## Finding the biaxial strain in the (0001) plane that gives MgZn4CuO6 (P3m1) a set volume per atom

We look for the biaxial strain in the (0001) plane that brings the volume per atom of MgZn4CuO6 (P3m1) to 11.90 Å³, to within 0.03 Å³, with MACE-MPA-0 calculations run in MACE 0.3.16. Calculations are limited to the settings -3, -1.5, 0, +1.5 and +3 %.

Starting point: -1.5 %, giving 12.09 Å³. The current result is too high. Because stretching a crystal usually gives it more volume, the step goes to -3 %. It gives 11.89 Å³.

The result is close enough to 11.90 Å³, and the search ends here. Between the runs, interpolation gives about -2.93 % for a value of exactly 11.90 Å³.